Calculations with LDA in CP2K 2026.2 were used to find the share of P replaced by Sb that brought the maximum gap near the Fermi level of Zn2PN3 (Cmc2_1) to 2.55 eV, within 0.07 eV. Before these runs, the structures had been relaxed using HSE06. Runs were possible only at 0, 8.33, 12.5 and 25 %.

The series began at 25 %, with a result of 1.96 eV. The result of the first run, made at an end of the range of settings, was too low. That left only the settings on one side. 8.33 % was tried next and gave 2.38 eV. The last two results, joined by a straight line, put the target near 1.6 %. The next run was at 0 %, the closest available, and gave 2.74 eV. Neither 0 % nor 8.33 % gave a result within the tolerance, although the target of 2.55 eV fell between them and no setting lay between the two. The nearest result was 2.38 eV, from 8.33 %. Interpolating linearly between them gave an estimate of about 4.4 %.